The search covers 14 crystals of space group P4/mmm and looks for an elastic constant C13 of 107.2 GPa ± 6.0 GPa. Each candidate gets its own r2SCAN calculation in the unnamed plane-wave code.

The formation energy of each candidate is known from earlier calculations and appears below.

```
candidate,formation energy (eV/atom)
Ta2RuW,-0.32
BaSrPCl,-1.88
InAlN2,-0.39
SrCaO2,-3.05
KLaSn2O6,-2.37
TiMoC2,-0.55
TiAgIr2,-0.31
TiNbC2,-0.90
Nb3GeO8,-2.31
TaNb2Ru3,-0.29
ZrAl6W,-0.34
YInN2,-0.91
Ta3Ru2W,-0.33
Lu5Y2GaN8,-1.74
```

For crystals of space group P4/mmm, earlier results link a higher formation energy to a higher elastic constant C13 in most cases. The search uses this to pick candidates. The first candidate is BaSrPCl, with an elastic constant C13 of 9.6 GPa. The value is too low. Next comes Ta2RuW, with a higher formation energy of -0.32 eV/atom, and it gives 164.2 GPa. From a straight line through the last two points, the target falls at a formation energy of about -0.90 eV/atom. We take TiNbC2 (-0.90 eV/atom), the nearest one left, and get 119.6 GPa. The last two results, joined by a straight line, call for a formation energy near -1.06 eV/atom. Among the candidates left, YInN2 at -0.91 eV/atom comes nearest and gives 103.6 GPa. This crystal is the one the search looks for, and the search ends after four runs.